## Substitution energy of point defects in crystals that contain aluminium: locating a target value

Task: find, among 9 point defects in crystals that contain aluminium, a crystal whose substitution energy is 1.215 eV (tolerance 0.200 eV). Method: PBEsol, program: unnamed code, one candidate per run.

Earlier calculations give the distance to the site's neighbours for each candidate, as listed below.

| candidate | crystal structure | defect | mean distance to neighbours (Å) |
|---|---|---|---|
| Al4GaInN6 | Cm | C-doped, cell of 48 atoms | 1.993 |
| AlGaO3 | Cm | Cd-doped, cell of 30 atoms | 2.066 |
| LiAlO2 | P4_12_12 | Zn-doped, cell of 32 atoms | 2.075 |
| Al4Ga2P3N3 | P3m1 | In-doped, cell of 48 atoms | 2.425 |
| AlInAsP | Pmm2 | Te-doped, cell of 32 atoms | 2.784 |
| Al4NiPt3 | R3 | Li-doped, cell of 32 atoms | 2.658 |
| NbAlO4 | Pbcn | Zn-doped, cell of 48 atoms | 2.031 |
| AlAsN2O | Cc | Sn-doped, cell of 30 atoms | 2.117 |
| Al5Mo | P6_322 | V-doped, cell of 36 atoms | 2.760 |

Among point defects in crystals that contain aluminium, a larger distance to the site's neighbours has mostly gone with a lower substitution energy in earlier results. The search uses this as a guide.

The search begins with Li-doped Al4NiPt3, which gives 0.166 eV.

The last result is too low, so the next candidate has a smaller distance to the site's neighbours: In-doped Al4Ga2P3N3, with 2.425 Å. It gives 1.208 eV.

This crystal meets the target 1.215 eV within the tolerance, so it is the one sought. The search ends after two runs.